We seek the share of In replaced by Al at which In2SbP (P-4m2) has a lattice parameter c of 5.8154 Å, to within 0.0200 Å, and determine it with PBEsol calculations in VASP. Only a discrete set of settings can be examined here, namely 0, 25, 50, 75 and 100 %.

At 75 %, the starting point, the result is 5.9099 Å. Too high, then. To learn which way the value moves, a second run is made at 25 %, yielding 6.1039 Å. A straight line through the last two points meets the target at about 99 %. The nearest available setting, 100 %, yields 5.8274 Å. This is close enough to the target, and no further run is needed.